# Finding the biaxial strain in the (0001) plane that gives Si3Ge (R3m) a wanted in-plane stress

Using SevenNet-l3i5 in SevenNet 0.13.0, the in-plane stress of Si3Ge (R3m) is calculated at several values of the biaxial strain in the (0001) plane until it comes to -2.515 GPa, within 0.300 GPa. The calculations are limited to -1.5, -0.75, +0.75 and +1.5 %, and no other settings are possible.

Run 1 is at +1.5 %. It gives 2.483 GPa. The value so far is too high. Since more stretching needs more tensile stress, the next setting should lie on the side that corrects this, so the next run uses -0.75 %. It gives -1.329 GPa.

A linear estimate through the two latest runs points to about -1.45 %. Taking the nearest setting, -1.5 %, we obtain -2.703 GPa. With this, the target -2.515 GPa is met within the tolerance. The search is complete.